# The biaxial strain in the (010) plane at which TaAu3Te2S2 (Cmm2) reaches a target volume per atom

At which biaxial strain in the (010) plane does the volume per atom of TaAu3Te2S2 (Cmm2) come to 26.61 Å³, within 0.06 Å³? We determine this with SCAN in VASP 6.6.1. Calculations are possible at -2.4, -1.6, -0.8 and 0 % and at no intermediate or further settings.

At 0 %, the first run yields 27.06 Å³. So far the result is too high, and stretching a crystal usually gives it more volume. The search therefore continues with -1.6 % and obtains 26.45 Å³.

The target falls between the results for -1.6 % and 0 %. We calculate at -0.8 %, which lies in that interval, and obtain 26.75 Å³. No available setting meets the target. The neighbours -1.6 % and -0.8 % bracket 26.61 Å³, yet both miss it by more than the tolerance. -0.8 % comes closest, at 26.75 Å³, and linear interpolation places the target near -1.17 %.

The table below lists every run described above in the order in which it was made.

```
strain (%)  volume per atom (Å³)
0                          27.06
-1.6                       26.45
-0.8                       26.75
```